Question: at which biaxial strain in the (10-10) plane does the density of CdTe (wurtzite) reach 5.703 g/cm³, within 0.008 g/cm³? Answered with MACE-MPA-0+D3(BJ) calculations in MACE. Runs are limited to -1.6, -0.8, 0, +0.8 and +1.6 %.

The first run, at 0 %, gives 5.670 g/cm³.
The value so far is too low. Since stretching a crystal usually lowers its density, the next setting is -0.8 %, which gives 5.708 g/cm³.
This meets the target within the tolerance, and no further runs are needed.
Exactly 5.703 g/cm³ corresponds to about -0.695 %, by interpolation.